We wanted to find the biaxial strain in the (0001) plane at which Cu3Au3Sn5Bi (P3m1) had a density of 10.300 g/cm³, give or take 0.020 g/cm³. For that we ran PBEsol in VASP. Only the settings 0, +0.8, +1.6 and +2.4 % are admissible for the calculations.

Our first try was at 0 %, which came out at 10.520 g/cm³. At this point the value was too high. We knew that stretching a crystal usually lowers its density, so we moved to +0.8 %, which gave 10.412 g/cm³. A straight line through the last two runs reached the target at about +1.63 %. The nearest setting available was +1.6 %, and it gave 10.301 g/cm³. This was close enough to 10.300 g/cm³, so no further runs were needed.